## Solution: a crystal among crystals with the wurtzite structure with a set minimum direct gap

The task is to find, among 10 crystals with the wurtzite structure, one whose minimum direct gap is 0.8 eV to within 0.2 eV. Each candidate is calculated separately with r2SCAN in VASP 6.6.1. Before these calculations, the structures had been relaxed with PBE.

We already know the mean atomic mass of each candidate. The values are these:

```
candidate,mean atomic mass (u)
CdTe,120.0
ZnO,40.7
GaN,41.9
SiSn,73.4
LiCl,21.2
AlAs,51.0
AlSb,74.4
AlN,20.5
MgTe,76.0
InP,72.9
```

Among crystals with the wurtzite structure, a higher mean atomic mass mostly goes with a smaller minimum direct gap, according to earlier results. We use this to choose the next candidate.

Our first choice is GaN, and its minimum direct gap is 2.1 eV. The result is above the target. We therefore turn to a crystal with a higher mean atomic mass, namely InP (72.9 u), and obtain 0.9 eV. This is the crystal we were looking for, so the search ends here.